# Screening crystals of space group C2 by formation energy

Which of 12 crystals of space group C2 has a formation energy of −1.84 eV/atom, within 0.06 eV/atom? We calculate the formation energy for one candidate at a time, using PBEsol in the unnamed code.

For every candidate, the mean nearest-neighbour distance is already known from earlier calculations. Here they are.

```
candidate      mean nearest-neighbour distance (Å)
InPSe2S2                                    2.1861
ZrNiSi2Ge2                                  2.5768
LiTaP3HO10                                  1.5427
Mg2Si2As3P                                  2.3651
ZrTiN2                                      2.1422
Al2Ag2SeS3                                  2.3396
Li2In4Bi2SeS3                               2.5427
Al2Au2SeS3                                  2.3125
Zr6Hf4VAlN12                                2.1776
Nb4P4Se3S                                   2.4896
Ge3SnO8                                     1.7739
Al2Cu2SeS3                                  2.2833
```

We can make use of earlier results for crystals of space group C2. In those, the mean nearest-neighbour distance and the formation energy mostly rise together, so a larger mean nearest-neighbour distance points to a higher formation energy.

We start the search with LiTaP3HO10 and obtain −2.01 eV/atom. The value is below the target. We therefore choose ZrTiN2, which has a larger mean nearest-neighbour distance of 2.1422 Å, and obtain −1.87 eV/atom. This is within the tolerance of the target, so this crystal is the one we were looking for.